This search asks which pressure gives WMoO6 (P4/mmm) a lattice parameter a of 3.7465 Å, within 0.0070 Å. The calculations are done with PBEsol in Quantum ESPRESSO. Runs can be done at 0, 4, 8 and 16 GPa, but not at any setting in between or beyond.

Our starting point is 16 GPa, which gives 3.7243 Å. Physics helps here: pressure usually shortens the lattice parameters. As the current value is too low, we move to 4 GPa. The result is 3.7777 Å.

Drawing a straight line through the last two points puts the target near 11.0 GPa, so we run at 8 GPa, the closest setting available, and get 3.7587 Å. The target of 3.7465 Å sits between the results of two neighbouring settings, 8 GPa and 16 GPa, but neither result is close enough. 8 GPa is the nearer of the two, with 3.7587 Å. Joining the two results with a straight line gives an estimate of about 10.8 GPa.

Here is the full list of runs, kept in the order in which we made them.

| pressure (GPa) | a (Å) |
|---|---|
| 16 | 3.7243 |
| 4 | 3.7777 |
| 8 | 3.7587 |